The candidates are 9 crystals of space group Amm2. The goal is a band gap of 2.133 eV, within 0.090 eV. We calculate the band gap of one candidate after another, with AM05 in Quantum ESPRESSO 7.5. Before these calculations, the structures were relaxed with PBE. The candidates and their known mean atomic mass are listed here.

| candidate | mean atomic mass (u) |
|---|---|
| CrMoTeO9 | 35 |
| Li2NbVO6 | 25 |
| Pd2Pt4Si3 | 120 |
| La2Be3As3P | 62 |
| Ta2NbVO10 | 48 |
| NaLuTi2O6 | 39 |
| Li2NbSbO6 | 32 |
| La2Be3As2P2 | 57 |
| W2Si3Ge | 87 |

We choose by mean atomic mass. For crystals of space group Amm2, a higher mean atomic mass has mostly gone with a smaller band gap. La2Be3As3P is calculated first. Its band gap is 0.000 eV. Below the target. The next candidate, Li2NbVO6, has a lower mean atomic mass of 25 u. It gives 2.189 eV. This crystal fits. The search stops here.